### Finding the biaxial strain in the (001) plane at which ZrO2 (P4_2/nmc) reaches a target strain normal to the plane

The question addressed here is which biaxial strain in the (001) plane brings the strain normal to the plane of ZrO2 (P4_2/nmc) to −0.50 %, to within 0.10 %, and it is answered by a series of PET-MAD-S 1.6 calculations with UPET. Within the present set of calculations, the setting can take only the values -3, -1.5, +1.5 and +3 %, and values in between are not accessible.

A first calculation at +3 % gives a value of −1.02 %. As the current result is too low and a crystal that is stretched in a plane usually gets thinner across it, the search continues on the side this indicates, with −1.5 %. That run gives 0.63 %.

Fitting a straight line to the last two results suggests a setting of about +1.6 %. The run at +1.5 %, which is closest to this estimate, gives −0.55 %. The target of −0.50 % is thus met within the tolerance, which concludes the search.

The runs described above are listed in the table below in the order in which they were carried out.

<table>
<tr><th>strain (%)</th><th>normal strain (%)</th></tr>
<tr><td>3</td><td>−1.02</td></tr>
<tr><td>−1.5</td><td>0.63</td></tr>
<tr><td>1.5</td><td>−0.55</td></tr>
</table>